### Screening of crystals of three elements for a chosen value of the density

I ask which of 12 crystals of three elements has a density of 3.50 g/cm³, within 0.20 g/cm³, and calculate the density one candidate at a time with r2SCAN in the unnamed plane-wave code.

Below, the candidates are listed with their mean atomic mass, which is already known.

| candidate | structure | mean atomic mass (u) |
|---|---|---|
| LaCd2Ge2 | P-3m1 | 102 |
| Zr2TaGe6 | C222 | 89 |
| W3Mo2N5 | Cm | 81 |
| Y2NiO4 | I4/mmm | 43 |
| Ga3In2N5 | I-4m2 | 51 |
| NaTa2O5 | Cmmm | 58 |
| ZnSnP2 | I-42d | 62 |
| ZrSi7C8 | Pm | 24 |
| TmInAg2 | Heusler | 125 |
| Si5GePb2 | Cm | 78 |
| SrNiGe3 | I4mm | 73 |
| Cu3Ag3Sn2 | P4mm | 94 |

For crystals of three elements, earlier results indicate that the density is mostly higher where the mean atomic mass is higher. This guides my choice.

The first candidate is Si5GePb2, for which I obtain 5.28 g/cm³. With the result above the target, I move to NaTa2O5, whose mean atomic mass of 58 u is lower. The calculation gives 7.94 g/cm³. NaTa2O5 does not follow the rule of thumb, indicating that factors other than the mean atomic mass also count. Since the value is too high, the next candidate should have a lower mean atomic mass. I take ZrSi7C8 (24 u), which yields 3.61 g/cm³. This crystal is the one sought, as its value is close enough to 3.50 g/cm³ to meet the tolerance.